Here the question was which of 11 crystals of three elements reaches a bulk modulus of 176 GPa, to within 5 GPa. The candidates were done one after another with revPBE+D3(BJ) in SIESTA.

The table below lists the mean nearest-neighbour distance for each candidate, as known from earlier calculations.

```
candidate	mean nearest-neighbour distance (Å)
Al3AsP2 (P3m1)	2.3634
In4As3P (P-43m)	2.6005
In2SeS (P-3m1)	2.6156
ZnSiN2 (P3m1)	1.7775
In3SbP2 (P3m1)	2.5967
MgGeN2 (R3m)	1.8933
Mg3Se2S (I-4m2)	2.5118
ZnSiN2 (R3m)	1.7783
Zn3Se2S (I-4m2)	2.4099
Al2CdS4 (spinel)	2.4270
In4Sb3P (P-43m)	2.6902
```

The choice is guided by earlier results for crystals of three elements: in those, a larger mean nearest-neighbour distance mostly came with a lower bulk modulus.

Starting with In4Sb3P, the calculated bulk modulus is 48 GPa. The result is below the target. I therefore moved to a crystal with a smaller mean nearest-neighbour distance, namely MgGeN2 (1.8933 Å), which gives 131 GPa. Too low, so the next choice is a crystal whose mean nearest-neighbour distance is smaller. That is ZnSiN2 (P3m1), at 1.7775 Å, and it comes out at 179 GPa. That is close enough to 176 GPa, so the search stops with this crystal.